# Mean nearest-neighbour distance of AlB5AsN5 (Cm) as a function of biaxial strain in the (001) plane

At what biaxial strain in the (001) plane does the mean nearest-neighbour distance of AlB5AsN5 (Cm) come to 1.5238 Å, within 0.0005 Å? Calculations with r2SCAN+D3(BJ) in the unnamed plane-wave code answer this. Results are available solely for -1.5, -1, -0.5 and 0 %.

Run one, at 0 %, gives 1.5291 Å. The result is too high, and because stretching a crystal usually moves its atoms apart, the correction points toward −0.5 %. The run there gives 1.5241 Å. The result matches the target of 1.5238 Å within the tolerance, so the search ends after two runs.